Finding the pressure that gives YNbO4 (Cmmm) a chosen band gap

The aim is to find the pressure at which YNbO4 (Cmmm) has a band gap of 2.749 eV, within 0.007 eV. The runs use r2SCAN in VASP. Runs can be made at 0, 3, 6 and 12 GPa only.

At 0 GPa, the first result is 2.720 eV. A result that is too low at an extreme setting leaves settings on one side only. The search therefore continued with 3 GPa. This run gave 2.753 eV. The value is within the tolerance of the target, so the search stopped. Interpolating between the runs, exactly 2.749 eV corresponds to about 2.64 GPa.